I searched for the biaxial strain in the (0001) plane that gave Nb5N6 (P6_3/mcm) a density of 7.35 g/cm³ within 0.03 g/cm³, calculating each setting with r2SCAN in VASP. The calculations could only be run at -3, -1.5, 0, +1.5 and +3 %.

My first run was at +3 %. It gave 7.15 g/cm³.

The result so far was too low, and stretching a crystal usually lowers its density. That pointed to 0 % as the next setting, which gave 7.45 g/cm³.

From a linear estimate based on the last two runs, the target lay at about +1.0 %. I used +1.5 %, the nearest setting available, and got 7.30 g/cm³.

The search ended without a match. 7.35 g/cm³ lay between the results for the neighbouring settings 0 % and +1.5 %, yet both missed it by more than the tolerance. I reported +1.5 %, which gave 7.30 g/cm³, as the closest. Linear interpolation between the two put the target at roughly +1.0 %.